**The biaxial strain in the (001) plane needed for a chosen effective electron mass in BiVO4 (I4_1/amd)**

Target: an effective electron mass of 0.95 mₑ for BiVO4 (I4_1/amd), with a tolerance of 0.02 mₑ. We vary the biaxial strain in the (001) plane and calculate each case with PBEsol in GPAW. The crystal structures were relaxed beforehand with r2SCAN, a different method from the one used here. Any run has to use one of -2.4, -1.2, 0, +1.2 and +2.4 %. Settings in between are not available.

The first run, at 0 %, gives 1.15 mₑ. This is above the target, and one run is not enough to know which way to move. At +1.2 % the result is 1.26 mₑ.

Fit a straight line to the last two results and the target lands at roughly -2.2 %. At -2.4 %, the nearest setting, we get 0.94 mₑ. The result matches 0.95 mₑ within the tolerance, which ends the search after three runs.